Goal: among 10 crystals of the CsCl type, find one with a maximum zone-centre phonon frequency without LO shift of 276.23 cm⁻¹ within 9.00 cm⁻¹. The maximum zone-centre phonon frequency without LO shift is computed with PBE in CP2K for one candidate after another.

Earlier calculations give the mean nearest-neighbour distance for each candidate, as follows.

\begin{tabular}{lr}
\hline
candidate & mean nearest-neighbour distance (Å) \\
\hline
CsAu & 3.8175 \\
ZnAu & 2.7588 \\
WSi & 2.6434 \\
ScAl & 2.9257 \\
LiNi & 2.4426 \\
AlRu & 2.6007 \\
AuW & 2.7939 \\
WMo & 2.7470 \\
AlCu & 2.5978 \\
NbV & 2.7463 \\
\hline
\end{tabular}

Earlier results for crystals of the CsCl type show that those with a larger mean nearest-neighbour distance mostly have a lower maximum zone-centre phonon frequency without LO shift. This relation guides the choice among the candidates.

Starting with LiNi, I obtain a maximum zone-centre phonon frequency without LO shift of 430.64 cm⁻¹. Above the target, so next comes ScAl, whose mean nearest-neighbour distance is larger at 2.9257 Å. It gives 278.67 cm⁻¹. This is the crystal I was looking for, so the search ends here.